Calculations in the unnamed plane-wave code with r2SCAN are used here. They should find the share of S replaced by O at which BeS (zinc blende) reaches a volume per atom of 12.24 Å³, within 0.40 Å³. The choice of settings is fixed. Calculations can be done at 0, 25, 75 and 100 %, and at no other values.

We start at 100 %. The result is 6.84 Å³. Because the first run sat at the end of the range and came out too low, only one side can be searched. 75 % is tried next. It yields 8.59 Å³. Next comes a linear estimate. The last two runs point to about 23 %. At 25 %, the closest setting, the result is 12.24 Å³. This is within the tolerance. The search ends.